### Which of the crystals of space group Pmm2 that contain platinum has the wanted density of states near the Fermi level

We seek, among 14 crystals of space group Pmm2 that contain platinum, a crystal with a density of states near the Fermi level of 0.579 states/eV per atom. A deviation of 0.030 states/eV per atom is accepted. Each candidate is calculated separately with PBEsol, using GPAW.

Each candidate's mean nearest-neighbour distance is available from earlier calculations. These values appear in the table that follows.

\begin{tabular}{lr}
\hline
candidate & mean nearest-neighbour distance (Å) \\
\hline
In2Cd3Pt3 & 2.8451 \\
LaPt2SiGe & 2.6216 \\
Zn3Pt3Sn2 & 2.6389 \\
PtRhMo2 & 2.7238 \\
CoNi2Pt & 2.4994 \\
Ga2Cd3Pt3 & 2.7306 \\
Mn2FeCu4Pt & 2.5646 \\
LaPt2GePb & 2.7161 \\
MnNi2Pt & 2.5274 \\
Mn2FeNi4Pt & 2.4933 \\
FeCo2Pt & 2.5152 \\
PtIrW2 & 2.7286 \\
Ga2Hg3Pt3 & 2.6592 \\
Pt2Ir2WMo3 & 2.7200 \\
\hline
\end{tabular}

Among crystals of space group Pmm2 that contain platinum, a larger mean nearest-neighbour distance mostly goes with a lower density of states near the Fermi level. We use this to guide the search.

1. A first calculation, for FeCo2Pt, gives a density of states near the Fermi level of 0.905 states/eV per atom.
2. The result lies above the target. We therefore turn to a crystal with a larger mean nearest-neighbour distance: LaPt2SiGe, at 2.6216 Å. Its value is 0.530 states/eV per atom.
3. Too low. We move to a smaller mean nearest-neighbour distance and select Mn2FeCu4Pt, with 2.5646 Å. There the value is 0.599 states/eV per atom.

This is the crystal we were looking for.